Using PBE in VASP, I search for the biaxial strain in the (001) plane at which the volume per atom of SrCaTi2O6 (Cmmm) equals 12.06 Å³, within 0.03 Å³. I can only run the calculation at the following settings: -2, -1, 0, +1 and +2 %.

I begin at 0 %, which gives 11.90 Å³.
My result is too low at this point. Since stretching a crystal usually gives it more volume, the next setting should be +2 %. It gives 12.22 Å³.
From the last two runs, a straight line suggests about +1.0 %. I take +1 %, the nearest available setting, which gives 12.06 Å³.
That is close enough to the target of 12.06 Å³, and I stop after three runs.